The target is a volume per atom of 24.49 Å³ for YNbTe2Se2 (P-6m2), within 0.20 Å³, and the setting to find is the pressure. The runs used r2SCAN+D3(BJ) in VASP. Settings other than 0, 2, 4, 6 and 8 GPa cannot be run.

I started at 0 GPa, which gives 27.37 Å³. The value so far is too high. Since pressure lowers the volume per atom, the next run was 4 GPa, which gave 25.17 Å³. The last two runs give a linear estimate of about 5.2 GPa. The next run is at 6 GPa, the nearest setting, and gives 24.40 Å³. That is within the tolerance of the target, so the search ends here.